**Pressure and the Poisson's ratio of NbP (I4_1md)**

Target: a Poisson's ratio of 0.2872 within 0.0010 for NbP (I4_1md). Variable: pressure. Calculations: PET-OMAD-S, UPET. Only the settings 0, 3, 6 and 12 GPa are available for calculation.

At 0 GPa, the first run gives 0.2758. Since the first run already sat at an end of the range and came out too low, every remaining candidate lies on one side of it. Next: 6 GPa. Result: 0.2872. That meets the target of 0.2872 within the tolerance, so no further run is needed.